Locating the pressure at which CuAg2Sn (P3m1) reaches the wanted lattice parameter c

Task for CuAg2Sn (P3m1): tune the pressure until the lattice parameter c hits 8.7862 Å, within 0.0200 Å. All runs use r2SCAN in VASP 6.6.1. The setup allows runs at 0, 5, 10 and 20 GPa and at no other settings.

We begin with 0 GPa, which yields 8.9061 Å. The value so far is too high. Since pressure usually shortens the lattice parameters, the next run moves to 5 GPa, which gives 8.7895 Å. This is within the tolerance, so the search stops here.